**ZrNbN2 (P4/mmm): choosing the share of Nb replaced by Ti to reach a given maximum zone-centre vibration frequency**

To find the share of Nb replaced by Ti that gives ZrNbN2 (P4/mmm) a maximum zone-centre vibration frequency of 581 cm⁻¹ within 3 cm⁻¹, I ran a series of r2SCAN calculations with the unnamed code. I could run the calculations only at the following settings: 0, 33.3, 66.7 and 100 %.

The first run, at 0 %, gave 556 cm⁻¹. At the extreme setting used first, the result came out too low. This left settings on one side only, and the following run, at 66.7 %, gave 600 cm⁻¹. A straight line through the last two runs reaches the target at about 38 %. The nearest available setting is 33.3 %, and it gave 580 cm⁻¹. This falls within the tolerance, and the search was complete.

The complete sequence of runs is given below.

| share replaced (%) | max. vibration at Γ (cm⁻¹) |
|---|---|
| 0 | 556 |
| 66.7 | 600 |
| 33.3 | 580 |